I tried to determine the biaxial strain in the (0001) plane at which Cs2O (R-3m) reaches a mean nearest-neighbour distance of 2.8213 Å, allowing a deviation of 0.0010 Å. All runs were done with PBEsol in VASP. My calculations are limited to the settings -2.25, -1.5, -0.75 and 0 %.

The first calculation was at −0.75 %, and the result was 2.8127 Å. The value so far was too low. Since stretching a crystal usually moves its atoms apart, I moved to 0 %, which gave 2.8210 Å. The result is within the tolerance, which ended the search after two runs.